Finding the strain along [110] under uniaxial stress at which SrAg2S2 (I4_1/amd) reaches a target uniaxial stress

Sought: the strain along [110] under uniaxial stress that brings the uniaxial stress of SrAg2S2 (I4_1/amd) to −0.70 GPa, within 0.07 GPa. Each run uses HSE06 in the unnamed code. Only the settings -2, -1, +1 and +2 % are available for calculation, and no values in between can be run.

At +2 %, the first calculation gives 0.66 GPa. It is known that more stretching needs more tensile stress. Because the current value is too high, the next run used +1 % and obtained 0.33 GPa. A linear estimate puts the target at roughly −2.1 %, so the next run is at −2 %, the closest setting. It gives −0.70 GPa. This is within the tolerance. The search is complete after three runs.